## On the band gap of crystals of space group Imm2 and the search for a target value

The aim is to find, among 8 crystals of space group Imm2, a crystal whose band gap equals 0.7 eV to within 0.1 eV. Candidates are evaluated successively by HSE06 calculations with VASP. All calculations were performed on structures previously relaxed at the r2SCAN level. The following table gives the known mean atomic mass for all candidates.

```
candidate   mean atomic mass (u)
Mg2CdSe2S                  58.50
Au2GeSe3                  117.25
Sc3AlInN5                  34.67
LaYAl2O6                   37.78
HfTiSn2O8                  49.31
Lu4Cu4Se7S                 96.18
Mg7SeS6                    31.53
Zn5TeSeS3                  62.97
```

Within crystals of space group Imm2, a higher mean atomic mass has mostly been found together with a smaller band gap in previous results, and this observation informs which candidate is examined next.

The initial candidate, LaYAl2O6, returns a band gap of 5.7 eV.

The result being too high, the search proceeds to Au2GeSe3, whose mean atomic mass of 117.25 u is higher. It returns 0.0 eV.

With the result too low, Lu4Cu4Se7S is selected for its lower mean atomic mass (96.18 u). Its calculated value is 2.4 eV.

Based on the results obtained so far and the rule guiding the search, the desired crystal would be expected to have a mean atomic mass between 96.18 u and 117.25 u. None of the remaining candidates falls within this interval, so the search concludes without a match after three runs. The closest result was that of Au2GeSe3, at 0.0 eV.